## A target minimum direct gap among crystals of four elements

The aim is to find, among 9 crystals of four elements, a crystal whose minimum direct gap comes to 3.8 eV within 0.1 eV. The minimum direct gap of one candidate at a time is calculated with HSE06 in VASP 6.6.1.

Values of the formation energy for all candidates, taken from earlier calculations, appear in the following table.

| candidate | formation energy (eV/atom) |
|---|---|
| Ba2HfTiO6 (Fm-3m) | -3.4169 |
| ZnInAsTe (R3m) | -0.4785 |
| Al3CuAs2S2 (P-4m2) | -0.7702 |
| In3CuP2Te2 (P-4m2) | -0.3659 |
| Ca2HgC3N6 (C2/m) | -0.4598 |
| Ba3HfTi2O9 (P-3m1) | -3.3657 |
| Sc2AlInN4 (P2/m) | -1.2255 |
| Ga4CdSb4Se (R3m) | -0.3429 |
| Mg4ZnHgO6 (P-3m1) | -2.1043 |

For crystals of four elements, earlier results show that the formation energy and the minimum direct gap mostly move in opposite directions, with a higher formation energy usually meaning a smaller minimum direct gap. This pattern guided which candidates were tried.

1. For Ba2HfTiO6, the first crystal tried, the result is 4.0 eV.
2. Since the value lies above the target, the search moves to a higher formation energy and takes Ba3HfTi2O9 (-3.3657 eV/atom), which yields 3.8 eV.

That result matches the target of 3.8 eV, so this crystal is the one that was sought.